The task: find the pressure at which Mg4As2O9 (P-3) has a mean nearest-neighbour distance of 1.8762 Å, to within 0.0010 Å. Each run is a PBE calculation in the unnamed code. The choice is limited to 0, 2, 4, 6 and 8 GPa, the only settings at which runs can be made.

Start with 8 GPa: the result is 1.8737 Å. The current value is too low. Since pressure usually brings the atoms closer together, we choose 6 GPa, and the result is 1.8792 Å. Neither 6 GPa nor 8 GPa lands within the tolerance, although their results lie on either side of 1.8762 Å. Of the two, 8 GPa comes closest, with 1.8737 Å. Linear interpolation suggests the target would be met at about 7.1 GPa.